I sought the share of Zn replaced by Mg at which the Debye temperature of ZnSe (wurtzite) reaches 243 K within 1 K, using PBEsol calculations in VASP. Calculations can be carried out only at the following settings: 0, 25, 50, 75 and 100 %.

I began at 100 % and obtained 238 K. My first run, at an end of the range of settings, fell short of the target. With every remaining setting on one side of it, I continued with 50 % and obtained 246 K. The last two runs, joined by a straight line, point to about 69 %. At 75 %, the closest available setting, I obtained 241 K. No available setting reached the target. The neighbouring settings 50 % and 75 % gave results on either side of 243 K, but neither fell within the tolerance. The closer of the two was 75 %, with 241 K, and a linear interpolation between them places the target at about 65 %.